Among 10 crystals of four elements, a crystal with a formation energy of -1.703 eV/atom, within 0.090 eV/atom, was sought. Candidates were calculated one after another with RPBE in GPAW 26.7.0. The table below lists the mean nearest-neighbour distance of the candidates, as obtained in earlier calculations.

| candidate | mean nearest-neighbour distance (Å) |
|---|---|
| K2TaNbO6 (P4/mmm) | 2.1929 |
| AuPd3SnBi (P3m1) | 2.8356 |
| AlGaIn2O6 (P-6m2) | 2.0069 |
| Mg2TiSiO6 (R3) | 1.8904 |
| TiAlCoMo (F-43m) | 2.6826 |
| YRe2SiB (Cmcm) | 2.2822 |
| LaAl2BiO6 (Fm-3m) | 2.0784 |
| Ba2SnPbO6 (Fm-3m) | 2.2975 |
| Zn3TeSeS (P3m1) | 2.4839 |
| MgSnTeSe (P3m1) | 2.7697 |

For crystals of four elements, a larger mean nearest-neighbour distance had mostly coincided with a higher formation energy in earlier results, so candidates were selected with this in mind.

For the first candidate, LaAl2BiO6, the calculation gave a formation energy of -2.400 eV/atom.

This was too low, so a crystal with a larger mean nearest-neighbour distance was tried next: Ba2SnPbO6, with a mean nearest-neighbour distance of 2.2975 Å. It gave -1.730 eV/atom.

This crystal therefore matched the target of -1.703 eV/atom, and the search was complete after two runs.